### Adjustment of biaxial strain in the (100) plane to reach the required density of CaMgHN (I4_1md)

For CaMgHN (I4_1md), the biaxial strain in the (100) plane was sought at which the density equalled 2.39 g/cm³ to within 0.01 g/cm³. All runs used PBE in VASP. Runs were restricted to -1.5, -0.75, 0, +0.75 and +1.5 %.

The search started at 0 %, which gave 2.42 g/cm³. Because stretching a crystal usually lowers its density, and because the value so far was too high, the search continued with +1.5 %. This run gave 2.37 g/cm³. A straight-line estimate through the last two results gave roughly +0.90 %. Rounded to the nearest available setting, +0.75 %, this yielded 2.39 g/cm³. This satisfied the target value, 2.39 g/cm³, within the tolerance. The search was stopped after three runs.